The target is a surface energy of 2.2 J/m², within 0.1 J/m². There are 11 films with (10-11) faces to choose from. Each is calculated in turn with EAM in LAMMPS 22 Jul 2025.

The mean nearest-neighbour distance of every candidate is known from earlier calculations. We list them below.

| candidate | crystal structure | film | mean nearest-neighbour distance (Å) |
|---|---|---|---|
| Ni3Au2(10-11) | R-3m | 9.4 Å | 2.520 |
| Re(10-11) | hcp | 10.5 Å | 2.707 |
| Al4Ni(10-11) | R-3m | 9.8 Å | 2.641 |
| Pd4Mo(10-11) | R-3m | 7.1 Å | 2.655 |
| Ni2Pt(10-11) | P-3m1 | 6.4 Å | 2.471 |
| AlCu(10-11) | R-3m | 9.6 Å | 2.444 |
| AgAu(10-11) | R-3m | 7.5 Å | 2.771 |
| Al4Ag(10-11) | R-3m | 7.5 Å | 2.757 |
| Cu3Pt2(10-11) | R-3m | 4.6 Å | 2.483 |
| FeCu4(10-11) | R-3m | 4.4 Å | 2.425 |
| Al(10-11) | P6_3/mmc | 7.8 Å | 2.794 |

Among films with (10-11) faces, a larger mean nearest-neighbour distance mostly goes with a lower surface energy. This follows from earlier results and guides the search.

The first candidate is Al(10-11). Its surface energy comes out at 1.0 J/m². Too low. A crystal with a smaller mean nearest-neighbour distance is next. Cu3Pt2(10-11) has 2.483 Å and gives 2.2 J/m². The result is close enough to the target of 2.2 J/m². This crystal is the answer, found after two runs.